Sought is the pressure that brings the density of SiC (zinc blende) to 3.278 g/cm³, to within 0.004 g/cm³, as calculated with PBEsol+D3(BJ) in Quantum ESPRESSO. The setting must be one of 0, 2, 4 and 6 GPa, as no other runs are possible.

A first calculation at 4 GPa yields 3.333 g/cm³.

Here the value is too high. It is known that pressure raises the density, so 0 GPa is chosen next. The run gives 3.277 g/cm³.

Since this lies within the tolerance of the target value, no further runs are needed.